The aim is to find, among 12 crystals that contain gallium, one with a band gap of 1.434 eV, to within 0.060 eV. Candidates are calculated one after another with PBEsol, using VASP. The mean atomic mass of each candidate is already known and is listed below.

| candidate | mean atomic mass (u) |
|---|---|
| ScGa2In3P6 (Cm) | 59.56 |
| Al5GaSbAs3P2 (Cm) | 51.09 |
| Sc2AlGaInN5 (Imm2) | 37.15 |
| Ga2FeO4 (spinel) | 37.04 |
| Al5GaP6 (Pmm2) | 32.54 |
| GaInN2 (P4/mmm) | 53.14 |
| AlGaIn2S5O (Cm) | 50.26 |
| Y4GaN5 (R3m) | 49.54 |
| GaSnTe2 (P4/mmm) | 110.91 |
| AlGa5Sb6 (Cm) | 92.18 |
| Nb3V3GaGe (R3) | 71.74 |
| Ga2InAsN2 (Imm2) | 59.53 |

For crystals that contain gallium, earlier results suggest that mean atomic mass and band gap move in opposite directions: a higher mean atomic mass usually means a smaller band gap. This is how the candidates are chosen. The first candidate is GaInN2, with a band gap of 0.000 eV. The value falls short, so the next choice is Al5GaP6, with a lower mean atomic mass of 32.54 u. It comes out at 1.433 eV. That matches the target 1.434 eV within the tolerance, and the search ends after two runs.